Which pressure gives SiPbP2 (R3m) the wanted lattice parameter c

At which pressure does the lattice parameter c of SiPbP2 (R3m) reach 24.6052 Å, within 0.0600 Å? We answer this with rev-vdW-DF2 calculations in VASP. The available runs cover 0, 1, 2 and 3 GPa and no other settings.

The search begins at 0 GPa, which gives 25.7375 Å. So far the result is too high. It is known that pressure usually shortens the lattice parameters. This points to 2 GPa as the next setting, which yields 24.8419 Å. The value moved toward the target without reaching it. At 3 GPa, further on, the result is 24.5883 Å. With this, the target is met and the search is complete. By interpolation, the setting for exactly 24.6052 Å lies near 2.93 GPa.

Every run described above appears in the following table, in order of execution.

```
pressure (GPa)    c (Å)
0               25.7375
2               24.8419
3               24.5883
```